To pin down the pressure at which HfTe2 (CdI2 type) had a density of 8.5 g/cm³, within 0.1 g/cm³, a series of PBE+D3(BJ) runs was made in GPAW. Only a fixed set of settings was available for the simulations: 0, 2, 4, 6 and 8 GPa.

Starting at 6 GPa, the calculation returned 9.5 g/cm³. The value so far was too high. Since pressure raises the density, the next run used 4 GPa, which gave 9.2 g/cm³.

Fitting a straight line to the last two runs gave an estimate of about -0.7 GPa. The closest available setting was 0 GPa, and it yielded 8.5 g/cm³. That was close enough to 8.5 g/cm³, and the search ended after three runs.

The following table gathers the runs described so far, from first to last.

```
pressure (GPa)  density (g/cm³)
6                           9.5
4                           9.2
0                           8.5
```